# A crystal with a set minimum direct gap among crystals that contain tin

12 crystals that contain tin are candidates. Target minimum direct gap: 2.018 eV, within 0.060 eV. Each is calculated in turn with PBEsol in PySCF. Relaxation of the structures was done earlier, with r2SCAN. Candidates and their known mean atomic mass:

```
candidate              mean atomic mass (u)
K2SnPbF6 (P4/mmm)                        52
TaIrSn (half-Heusler)                   164
SrSnO3 (I4/mcm)                          51
SiGe4SnN8 (Pm)                           39
Ge2Sn2Te3Se (Cm)                        106
Cs2Sn2Br3Cl3 (Pmm2)                      85
SrSnO3 (Imma)                            51
Ge5SnTeSe5 (P3m1)                        84
Si2SnPbO8 (Cmmm)                         43
SnTe (P6_3/mmc)                         123
SiSn (zinc blende)                       73
SnO2 (rutile)                            50
```

Earlier results for crystals that contain tin show that those with a higher mean atomic mass mostly have a smaller minimum direct gap. This guides the choice.

1. Beginning with Cs2Sn2Br3Cl3, the result is 0.787 eV.
2. The result is too low, so SiGe4SnN8 follows, its mean atomic mass lower at 39 u. Result 2.031 eV.

It is within tolerance, so this is the crystal sought.